For CeRu2Si2 (I4/mmm), I look for the biaxial strain in the (001) plane at which the volume per atom comes to 16.37 Å³, within 0.01 Å³, using PBEsol in VASP. The available runs cover -1.5, -1, -0.5 and 0 %, with nothing in between.

Starting at -1.5 %, I get a value of 16.28 Å³. At this point the result is too low, and stretching a crystal usually gives it more volume. That points to -0.5 %, and the run there gives 16.46 Å³. From the last two runs, a linear estimate gives about -1.00 %. The nearest available setting is -1 %, and there I get 16.37 Å³. This lies within the tolerance, so I stop the search.